Using PET-OMat-S in UPET, we look for the biaxial strain in the (010) plane that gives Ta2NbGe6 (C222) a mean nearest-neighbour distance of 2.733 Å, within 0.003 Å. For this question the available settings are 0, +1, +2 and +3 %, and the answer must be drawn from among them.

A first calculation at +1 % yields 2.699 Å. The value so far is too low. Since stretching a crystal usually moves its atoms apart, the next setting lies on the side that corrects this, and it is +3 %. It gives 2.735 Å. With this result inside the tolerance, the search is complete. It took two runs.